Selecting from crystals with the rock-salt structure by density of states near the Fermi level

We calculate the density of states near the Fermi level of 8 crystals with the rock-salt structure one after another, with LDA in FLEUR MaX-R8.1, until one lands within 0.01 states/eV per atom of 0.54 states/eV per atom.

The mean atomic mass of every candidate is already known:

| candidate | mean atomic mass (u) |
|---|---|
| ZnTe | 96 |
| NbC | 52 |
| NbN | 53 |
| CdTe | 120 |
| NbAs | 84 |
| NbP | 62 |
| ScSb | 83 |
| TiN | 31 |

The choice follows a trend seen in earlier results for crystals with the rock-salt structure. Those with a higher mean atomic mass mostly have a higher density of states near the Fermi level.

The first calculation treats NbP and yields 0.70 states/eV per atom.

That is too high, so the next candidate has a lower mean atomic mass: NbC, at 52 u. It gives 0.36 states/eV per atom.

A linear estimate points to a mean atomic mass of roughly 57 u. The closest remaining candidate is NbN, with 53 u. It yields 0.43 states/eV per atom.

After three runs, no candidate remains in the expected range. Judging by the results and the rule behind the search, the wanted crystal should have a mean atomic mass between 53 u and 62 u. No untried crystal lies there. The closest result comes from NbN, with 0.43 states/eV per atom.